For HfN (NiAs type), the goal is a volume per atom of 11.90 Å³ within 0.02 Å³, and PET-OMat-S calculations in UPET are used to find the biaxial strain in the (0001) plane that achieves it. Only the settings -1, -0.5, 0, +0.5 and +1 % were available for the calculations, and any answer must be drawn from them.

At 0 %, the initial run gives 11.71 Å³. The value so far was too low. Because stretching a crystal usually gives it more volume, the next run used +0.5 %, which gave 11.80 Å³. A linear estimate from the last two runs points to about +1.06 %, so we run at +1 %, the closest available setting, and obtain 11.89 Å³. This lies within the tolerance, so the search ends here.